Goal: among 9 crystals that contain zirconium, find one with an exciton binding energy of 0.60 eV (tolerance 0.01 eV). Each candidate is calculated separately in VASP at the G0W0+BSE level. Geometries come from an earlier relaxation with r2SCAN.

Known refractive index at 589 nm with excitons values for the candidates, from earlier calculations:

```
candidate,"refractive index at 589 nm, with excitons"
ZrHf2TiO8 (C2/m),2.175
ZrSiO4 (I4_1/amd),1.987
Zr2SiGeO8 (I-4m2),2.020
Zr2CN4 (P-3m1),2.713
BaCaZr2O6 (P4/mmm),2.086
SrZrO3 (I4/mcm),2.153
BaSrZr2O6 (I-42m),2.192
ZrAl2PbO6 (R32),2.311
Ca3ZrHfO7 (I4mm),1.970
```

Earlier results for crystals that contain zirconium show that those with a higher refractive index at 589 nm with excitons mostly have a smaller exciton binding energy. This guides the choice.

For ZrAl2PbO6, taken first, the exciton binding energy is 0.55 eV. The result is below target. Next comes BaSrZr2O6, whose refractive index at 589 nm with excitons is lower at 2.192, and it gives 0.50 eV. Contrary to the guide, BaSrZr2O6 gives a result further from the target. The search goes on with the refractive index at 589 nm with excitons as a rough pointer only. To bring the value up, BaCaZr2O6 is chosen (refractive index at 589 nm with excitons 2.086, lower). Result: 0.60 eV. Match found. The search ends with this crystal.